# Search over biaxial strain in the (0001) plane for a wanted basal-plane lattice thermal conductivity at 300 K of AlN (wurtzite)

Calculations with PBEsol in VASP 6.6.1 were used to find the biaxial strain in the (0001) plane at which AlN (wurtzite) has a basal-plane lattice thermal conductivity at 300 K of 295.15 W/(m K), within 6.00 W/(m K). The settings at which runs are possible are limited to -2, -1, 0, +1 and +2 %.

The first run, at 0 %, gave 323.63 W/(m K).

Too high a value was obtained, and one run does not show which way to go. A second run at −2 % gave 376.85 W/(m K).

From a straight line through the last two runs, the target is expected at about +1.1 %. The closest available setting is +1 %, and it gave 293.29 W/(m K).

This lies within the tolerance, and the search was stopped after three runs.

All runs described above are listed below in the order in which they were made.

```
strain (%)  basal-plane lattice thermal conductivity at 300 K (W/(m K))
0                                                                323.63
−2                                                               376.85
1                                                                293.29
```